This section records a search among 12 crystals that contain gallium for one with a formation energy of -0.51 eV/atom, within 0.10 eV/atom. Each candidate was calculated in turn with PBEsol in ABINIT 10.8.3. I start from the volumes per atom obtained in earlier calculations, which the table below gives for each candidate.

```json
[
  {"candidate": "Y2AlGaO6", "structure": "R3", "volume per atom (Å³)": 10.560},
  {"candidate": "Al2GaAs2P", "structure": "Cm", "volume per atom (Å³)": 21.940},
  {"candidate": "ScGa2InO6", "structure": "R3", "volume per atom (Å³)": 10.881},
  {"candidate": "Sc2GaInO6", "structure": "R-3", "volume per atom (Å³)": 12.034},
  {"candidate": "AlGa3As2P2", "structure": "R3m", "volume per atom (Å³)": 21.455},
  {"candidate": "Al2GaSb3", "structure": "Imm2", "volume per atom (Å³)": 29.002},
  {"candidate": "YAl2GaO6", "structure": "R3", "volume per atom (Å³)": 10.008},
  {"candidate": "GaIn4Sb2P3", "structure": "Imm2", "volume per atom (Å³)": 27.701},
  {"candidate": "GaAlP2", "structure": "R3m", "volume per atom (Å³)": 20.298},
  {"candidate": "YGa5N6", "structure": "P-3m1", "volume per atom (Å³)": 10.228},
  {"candidate": "YScGaN3", "structure": "Imm2", "volume per atom (Å³)": 11.779},
  {"candidate": "AlGa2BN4", "structure": "Pm", "volume per atom (Å³)": 9.631}
]
```

Among crystals that contain gallium, earlier results show that those with a larger volume per atom mostly have a higher formation energy. I used this to guide the choice.

A first run for Al2GaSb3 gives -0.12 eV/atom.

Since the result is too high, the next candidate has a smaller volume per atom. I chose GaIn4Sb2P3 (27.701 Å³), which gives -0.13 eV/atom.

The result lies above the target, so the next candidate was Al2GaAs2P, with a smaller volume per atom of 21.940 Å³. Its result is -0.43 eV/atom.

This crystal meets the target of -0.51 eV/atom, and I ended the search here.